Finding the biaxial strain in the (001) plane that gives TiNbV2Si8 (Pmm2) a wanted strain normal to the plane

We want the strain normal to the plane of TiNbV2Si8 (Pmm2) to come to -1.782 %, within 0.200 %, by changing the biaxial strain in the (001) plane. Calculations with PBE in VASP show when it does. Only the settings -2, -1, +1 and +2 % are available for runs.

The search begins at -1 %, which gives 0.962 %. Because a crystal that is stretched in a plane usually gets thinner across it, a value that is too high points to +2 %. That run gives -1.921 %. That is close enough to the target of -1.782 %, and we are done after two runs.